The aim is to find the biaxial strain in the (001) plane at which SrCaTi2O6 (I-42m) has a maximum zone-centre phonon frequency without LO shift of 874 cm⁻¹, to within 2 cm⁻¹. Runs are made with r2SCAN in the unnamed code. The calculations are limited to -3.6, -2.4, -1.2 and 0 %, and no other settings are possible.

The first run, at 0 %, gives 830 cm⁻¹. Next run: -1.2 %, which gives 842 cm⁻¹. It was chosen because the first run used a setting at one end of the range and gave too low a value, so all remaining candidates lie on one side. Drawing a straight line through the last two points puts the target near -4.4 %. We run at -3.6 %, the closest setting, and get 874 cm⁻¹. Since this lies within the tolerance, the setting is accepted and the search ends.